Adjusting the pressure to obtain a target mean nearest-neighbour distance for LiV4BiO12 (P-1)

Calculations with PBEsol in VASP 6.6.1 were used to establish the pressure at which LiV4BiO12 (P-1) attained a mean nearest-neighbour distance of 1.7722 Å, with a tolerance of 0.0010 Å. The grid of settings comprised 0, 2.5, 5, 7.5 and 10 GPa only.

Starting at 0 GPa, we obtained 1.7812 Å. The run so far had given a value that was too high. The next setting, 2.5 GPa, was taken on the side indicated because pressure usually brings the atoms closer together. It yielded 1.7755 Å. From the last two points, a linear estimate put the target at roughly 3.9 GPa. The closest setting, 5 GPa, was used next and gave 1.7701 Å. Although the target of 1.7722 Å fell between the results of the adjacent settings 2.5 GPa and 5 GPa, neither was within the tolerance. The nearest result was 1.7701 Å, obtained with 5 GPa. Interpolating linearly gave an estimate of about 4.0 GPa for the target.